This part concerns CaC2 (I4/mmm). Using PET-OMAD-S calculations in UPET, I search for the biaxial strain in the (100) plane at which its volume per atom is 15.627 Å³, give or take 0.030 Å³. Runs are possible only at 0, +0.8, +1.6 and +2.4 %, so the answer has to come from these settings.

I started at +1.6 %, which gives 15.808 Å³.

The value so far was too high. Since stretching a crystal usually gives it more volume, I moved to +0.8 %, on the side this points to, and obtained 15.611 Å³. With that, the target of 15.627 Å³ is met within the tolerance, after two runs in total.